This section records a search for the pressure at which the mean nearest-neighbour distance of Mg2Ni (P6_222) equals 2.61 Å to within 0.01 Å. All runs used SevenNet-0 in SevenNet. Only the settings 0, 5, 10, 15 and 20 GPa are open to calculation here.

My first run was at 10 GPa, and the result is 2.56 Å. So far the value is too low. Since pressure usually brings the atoms closer together, I moved to 5 GPa, which gives 2.59 Å. The linear estimate from the last two runs is about 1.7 GPa. I used 0 GPa, the nearest setting available, and it gives 2.64 Å. Neither 0 GPa nor 5 GPa gives a result within the tolerance, although 2.61 Å lies between the two, and no setting lies between them. I report 5 GPa as the closest, at 2.59 Å. A straight line through both results meets 2.61 Å at about 3.0 GPa.